**Determination of the biaxial strain in the (110) plane that sets the mean nearest-neighbour distance of Ba2ZrSnO6 (P4/mmm)**

This search looks for the biaxial strain in the (110) plane that gives Ba2ZrSnO6 (P4/mmm) a mean nearest-neighbour distance of 2.286 Å, allowing 0.001 Å. All runs are done in CP2K with PBEsol. Runs are possible only at the following settings: 0, +1.2, +2.4 and +3.6 %.

The first run, at 0 %, gives 2.268 Å. The current value is too low. Since stretching a crystal usually moves its atoms apart, the next run moves to +2.4 %, which gives 2.279 Å. A straight line through the last two runs reaches the target at about +3.9 %. The nearest available setting is +3.6 %, which gives 2.286 Å. The result matches 2.286 Å within the tolerance. The search ends here.

All runs are collected in the following table in chronological order.

```
strain (%)  mean nearest-neighbour distance (Å)
0                                         2.268
2.4                                       2.279
3.6                                       2.286
```